# Which of the crystals of space group Cmm2 that contain nitrogen has the wanted lattice parameter b

The task: among 10 crystals of space group Cmm2 that contain nitrogen, find one with a lattice parameter b of 7.0418 Å, give or take 0.0500 Å. Each candidate is calculated separately with PET-MAD-S 1.6, using UPET 0.3.1.

To guide the choice, we use the mean atomic mass, which is known for all candidates:

```
candidate   mean atomic mass (u)
In5B3N8                       45
Sc3In5N8                      51
AlIn3As2N2                    69
AlGa3Sb2N2                    63
AlIn3P2N2                     58
Ga3In5N8                      56
AlGa3As2N2                    52
AlGa3P2N2                     41
Al3In5N8                      48
AlIn3Sb2N2                    80
```

To choose the next candidate, we use a trend from earlier results for crystals of space group Cmm2 that contain nitrogen: where the mean atomic mass is higher, the lattice parameter b is mostly larger too.

As a first try we take AlGa3As2N2. The calculated lattice parameter b is 7.1572 Å.

Since the result exceeds the target, the next candidate has a lower mean atomic mass. This is Sc3In5N8 (51 u), which gives 7.0096 Å.

This crystal meets the target, and we have found it after two runs.